### Matching of a target minimum direct gap within a set of crystals of space group I-42d

A minimum direct gap of 1.27 eV, within 0.06 eV, is sought among 8 crystals of space group I-42d. For this purpose, the candidates are calculated individually with GPAW at the PBE level. Prior to these calculations, all structures had been relaxed with r2SCAN.

The mean atomic mass of each candidate is already known and is listed in the following table.

| candidate | mean atomic mass (u) |
|---|---|
| InAgS2 | 71.7 |
| GaCuSe2 | 72.8 |
| AlAgS2 | 49.7 |
| CuBSe2 | 58.1 |
| ZnCdTe2 | 108.2 |
| SiO2 | 20.0 |
| AgGaS2 | 60.4 |
| AlCuSe2 | 62.1 |

The choice of the next candidate was guided by earlier results for crystals of space group I-42d, according to which the minimum direct gap mostly falls as the mean atomic mass rises. A first calculation is performed for AlAgS2 and yields a minimum direct gap of 1.97 eV. This result is too high, so a crystal with a higher mean atomic mass is taken next: AgGaS2, with a mean atomic mass of 60.4 u. It gives 1.09 eV. From a linear estimate, a mean atomic mass of about 58.2 u is expected to give the target. The calculation is therefore performed for CuBSe2 (58.1 u), the closest remaining candidate, giving 1.46 eV. A mean atomic mass between 58.1 u and 60.4 u is indicated by the search rule together with the results obtained so far. Since no untried candidate has a mean atomic mass within these bounds, no further calculations were carried out. The closest result, 1.09 eV, was obtained for AgGaS2.